The target is a change in volume per atom of -9.9 % for Al4GeC2 (R3m), within 0.4 %, and the setting to find is the pressure. The runs used LDA in VASP 6.6.1. Runs are possible only at 4, 8, 12 and 16 GPa.

The first run, at 8 GPa, gives -7.7 %. Since the result is too high and a single run shows no direction, I ran 4 GPa next. It gives -4.8 %. Drawing a straight line through the last two results puts the target near 11.0 GPa. I ran the nearest setting, 12 GPa, and got -10.1 %. That is close enough to -9.9 %, so no further runs are needed.